For GaIn2N3 (Pm), we seek the strain along [010] under uniaxial stress that yields a mean nearest-neighbour distance of 2.0541 Å to within 0.0006 Å, by means of PET-OMat-S calculations in UPET. No settings other than -2.4, -1.2, 0, +1.2 and +2.4 % were included in the calculations.

At -1.2 %, the first run returns 2.0567 Å. The present value is too high. Because stretching a crystal usually moves its atoms apart, the appropriate next setting is -2.4 %, and this yields 2.0537 Å.

The result agrees with 2.0541 Å to within the tolerance, so the search ends here, after two runs in total. Interpolation between runs places the exact target of 2.0541 Å at approximately -2.24 %.